Selecting from crystals that contain aluminium a crystal of given bulk modulus

Among 12 crystals that contain aluminium, we seek one whose bulk modulus is 97 GPa within 2 GPa, calculating candidates one by one with PET-OMat-S+D3(BJ) in UPET.

Earlier calculations give the formation energy of each candidate, as listed in the table below.

| candidate | structure | formation energy (eV/atom) |
|---|---|---|
| Al2InAs2P | I-4m2 | -0.3562 |
| Al3Ga2As3P2 | Imm2 | -0.4113 |
| Al2InAsP2 | I-4m2 | -0.3869 |
| AlGa2InTe4 | P3m1 | -0.2907 |
| InAlSb2 | P-4m2 | -0.0338 |
| AlGaInSbAs2 | Pm | -0.1722 |
| Sc2Al2GaInN6 | Cm | -1.1648 |
| Al5InAs6 | C222 | -0.3639 |
| ScAl4Ga2InP8 | Pm | -0.5008 |
| Al2InP2N | Imm2 | -0.5508 |
| Al3SbAs2 | C222_1 | -0.2746 |
| AlGaBiSb | I2_12_12_1 | 0.0443 |

The choice is guided by earlier results for crystals that contain aluminium, in which the bulk modulus is mostly lower where the formation energy is higher.

For AlGaBiSb, the first crystal calculated, the bulk modulus is 47 GPa. Being too low, the result points towards a lower formation energy. The choice falls on Al3Ga2As3P2 (-0.4113 eV/atom), which gives 76 GPa. As the result falls short of the target, the next candidate should have a lower formation energy. Al2InP2N, with -0.5508 eV/atom, yields 98 GPa. This is the crystal that was looked for, and no further candidates need be examined.